Here the task is to find the biaxial strain in the (0001) plane that brings the volume per atom of SiGe2Pb (P3m1) to 25.5 Å³, with a tolerance of 0.1 Å³. The runs are done with PET-OMAD-S in UPET. My calculations are limited to the following settings: -1.6, -0.8, 0, +0.8 and +1.6 %.

To start, I take 0 % and get 26.0 Å³.

So far the result is too high, and I know that stretching a crystal usually gives it more volume. That points me to -0.8 %. It gives 25.8 Å³.

Drawing a straight line through the last two results, I expect the target near -2.00 %. I take the closest available setting, -1.6 %, and get 25.5 Å³.

This is close enough to the target of 25.5 Å³, and the search ends after three runs.